The question is which of 8 crystals of space group Pmm2 has a shear modulus of 17.7 GPa, within 1.0 GPa. I calculated the shear modulus one candidate at a time with PBE+D3(BJ) in the unnamed code. For each candidate, the mean nearest-neighbour distance is known from earlier calculations and is shown below.

| candidate | mean nearest-neighbour distance (Å) |
|---|---|
| NbW2MoS8 | 2.41 |
| WMo3S8 | 2.40 |
| ZnSn3O4 | 2.12 |
| ZnCdTeSe | 2.69 |
| Ti2BrN2Cl | 2.17 |
| SrHgPBr | 2.76 |
| ZnBeTeSe | 2.46 |
| ReW2MoS8 | 2.40 |

I chose the next candidate using a trend from earlier results: for crystals of space group Pmm2, a larger mean nearest-neighbour distance mostly means a lower shear modulus.

The first candidate is ZnCdTeSe, and its shear modulus comes out as 12.2 GPa. To bring the value up, ZnBeTeSe is chosen for its smaller mean nearest-neighbour distance (2.46 Å). Result: 18.2 GPa. That matches 17.7 GPa, so this is the crystal I was after, found in two runs.